Aim: the strain along [1-100] under uniaxial stress that brings the transverse strain of TiMoN2 (P-6m2) to -0.3 %, within 0.1 %. Method: PET-OMat-S in UPET. The set of settings I can compute is fixed to -2.4, -1.2, +1.2 and +2.4 %, and no other setting can be checked.

My first calculation is at -2.4 %, with a result of 0.6 %. So far the value is too high. It is known that a crystal that is stretched in one direction usually shrinks across it. I therefore choose -1.2 % as the next setting and obtain 0.3 %. The linear estimate from the last two runs is about +1.2 %. The closest setting is +1.2 %. It gives -0.3 %. This is within the tolerance, so I stop here.